I sought, among 15 crystals that contain magnesium, a crystal with a minimum direct gap of 5.413 eV within 0.200 eV. The minimum direct gap was computed with HSEsol in VASP 6.6.1, one candidate at a time. The geometries come from an earlier relaxation with r2SCAN. The table below gives the mean atomic mass of every candidate, which was known before the search began.

<table>
<tr><th>candidate</th><th>structure</th><th>mean atomic mass (u)</th></tr>
<tr><td>MgZn2CdO4</td><td>Amm2</td><td>41.43</td></tr>
<tr><td>MgZrAl2O6</td><td>R32</td><td>26.55</td></tr>
<tr><td>Mg3Cd2Se2S3</td><td>R3m</td><td>55.19</td></tr>
<tr><td>MgGeN2</td><td>P3m1</td><td>31.24</td></tr>
<tr><td>Mg2HfGeO6</td><td>R3</td><td>39.57</td></tr>
<tr><td>MgAl2SnO6</td><td>R32</td><td>29.30</td></tr>
<tr><td>Sr2MgTeO6</td><td>Fm-3m</td><td>42.31</td></tr>
<tr><td>Mg2GeSnO6</td><td>R3</td><td>33.59</td></tr>
<tr><td>MgCdO2</td><td>Pmmn</td><td>42.18</td></tr>
<tr><td>Mg4Zn3O7</td><td>R-3m</td><td>28.95</td></tr>
<tr><td>MgPb2SeS2</td><td>I4/mmm</td><td>96.97</td></tr>
<tr><td>MgZn2SeS2</td><td>P3m1</td><td>49.69</td></tr>
<tr><td>Mg3Sc2Al3InO12</td><td>Cm</td><td>26.22</td></tr>
<tr><td>MgSn2TeO6</td><td>Fm-3m</td><td>48.53</td></tr>
<tr><td>CaMgBiF</td><td>P4/nmm</td><td>73.09</td></tr>
</table>

Earlier results for crystals that contain magnesium show that those with a higher mean atomic mass mostly have a smaller minimum direct gap. I use this to guide the choice of the next candidate.

1. For MgZn2SeS2, the first candidate, I obtain 2.700 eV.
2. Too low. The next choice is therefore MgZrAl2O6, with a lower mean atomic mass of 26.55 u. Its result is 5.327 eV.

With 5.327 eV, MgZrAl2O6 lies within the tolerance of the target, and the search ends after two runs.